# Progress report: biaxial strain in the (001) plane and the mean nearest-neighbour distance of Ba2TiSnO6 (Fm-3m)

For Ba2TiSnO6 (Fm-3m), I want to know at which biaxial strain in the (001) plane the mean nearest-neighbour distance equals 2.156 Å to within 0.002 Å. I run SIESTA with AM05 at a series of settings to find out. I have set up calculations at -2.25, -1.5, -0.75 and 0 % only. Settings between these values are not possible.

At -2.25 % I get 2.134 Å. The value so far was too low. Since stretching a crystal usually moves its atoms apart, I moved to -0.75 %, on the side this points to, and obtained 2.156 Å. This result lies within the tolerance, and I ended the search at this point.